Matching a wanted mean nearest-neighbour distance within crystals of two elements

Task: among 12 crystals of two elements, find one whose mean nearest-neighbour distance is 2.869 Å, within 0.020 Å. Candidates are computed one after another. We use LDA in GPAW 26.7.0.

The mean atomic mass is known for all candidates. The table gives it.

| candidate | structure | mean atomic mass (u) |
|---|---|---|
| Au5Sb | R32 | 184.4 |
| K2Se3 | Cmc2_1 | 63.0 |
| ZrS2 | P6_3mc | 51.8 |
| SiGe3 | C2/m | 61.5 |
| RuS2 | CdI2 type | 55.1 |
| SrSi | Cmcm | 57.9 |
| NiCu3 | Cmmm | 62.3 |
| PtMo3 | Pm-3n | 120.7 |
| TaGa | Cmmm | 125.3 |
| TaHg3 | Cu3Au type | 195.7 |
| SnPb3 | P3m1 | 185.1 |
| CdO | rock salt | 64.2 |

The choice rests on earlier results for crystals of two elements. There, a higher mean atomic mass mostly comes with a larger mean nearest-neighbour distance.

1. The first calculation is for RuS2. It yields 2.335 Å.
2. The value falls short of the target. We pick a higher mean atomic mass. SnPb3 has 185.1 u and yields 2.892 Å.
3. A straight line through the last two results puts the target at a mean atomic mass of about 179.7 u. Among those left, Au5Sb comes nearest, at 184.4 u. It gives 2.862 Å.

This matches the target of 2.869 Å. The crystal sought is found after three runs.